**Screening of crystals of space group Pm for a chosen value of the Debye temperature**

The aim is to find, among 10 crystals of space group Pm, one with a Debye temperature of 242.3 K to within 10.0 K. I compute the Debye temperature for one candidate at a time using PET-MAD-S 1.6 in UPET. I start from the mean nearest-neighbour distance values of the candidates, known from earlier calculations and collected in the following table.

```
candidate	mean nearest-neighbour distance (Å)
Mg3Zn5Te8	2.672
BaCa7Pb16	3.255
Al2In8SbAs3P6	2.538
Na8Tl2Br2ClF7	2.428
Al5InAs5P	2.446
Ga3InSb4	2.675
Mg2Zn2TeSeS2	2.448
In3B5As8	2.126
Y2Sc3Al2InN8	2.225
Zr3Nb5Si8	2.522
```

In earlier results for crystals of space group Pm, candidates with a larger mean nearest-neighbour distance mostly showed a lower Debye temperature. I choose the next candidate accordingly. I start with Zr3Nb5Si8, whose Debye temperature comes out as 536.5 K. Since the value is too high, the next candidate should have a larger mean nearest-neighbour distance. I take BaCa7Pb16 (3.255 Å), which yields 111.4 K. The result falls short of the target. I therefore choose Ga3InSb4, whose mean nearest-neighbour distance is smaller at 2.675 Å, and obtain 236.0 K. The value agrees with 242.3 K within the tolerance, so this crystal is the answer to the search.